Among 12 films that contain germanium, which has an ionisation energy of 7.87 eV, within 0.10 eV? To find out, we calculated the ionisation energy of one candidate at a time with PBEsol in GPAW. Below, the candidates are listed together with their band gap from earlier calculations.

| candidate | crystal structure | film | band gap (eV) |
|---|---|---|---|
| Ge3Sn2Te3S2(010) | Cm | 4.1 Å | 1.00 |
| SiGeO4(001) | P2_1/c | 9.3 Å | 2.60 |
| SiGeSn2(11-20) | P3m1 | 4.2 Å, H-capped | 2.25 |
| MgGeN2(11-20) | P3m1 | 8.0 Å | 0.78 |
| Si3Ge(010) | Cc | 6.7 Å, H-capped | 0.53 |
| Zn2GeO4(110) | I-42d | 10.1 Å | 1.73 |
| CdGeAs2(110) | I-42d | 8.4 Å | 0.57 |
| CdCu2GeSe4(100) | I-42m | 5.7 Å | 0.79 |
| Si2Ge3C(010) | Cm | 7.2 Å | 0.16 |
| TiGeO4(100) | Cmmm | 6.4 Å | 2.61 |
| GeO2(10-11) | P3_121 | 3.4 Å | 0.86 |
| Na3AlGeSe(010) | Ima2 | 20.6 Å | 0.44 |

Earlier results for films that contain germanium show that those with a larger band gap mostly have a higher ionisation energy. We use this to guide the choice of candidates. Starting with Si3Ge(010), we obtain an ionisation energy of 4.24 eV. The result falls short of the target, which points to a crystal with a larger band gap. For SiGeO4(001), with 2.60 eV, the value is 7.16 eV. Since the result is too low, we moved to a larger band gap and calculated TiGeO4(100) (2.61 eV), obtaining 7.82 eV. The search is complete: this is the crystal being looked for.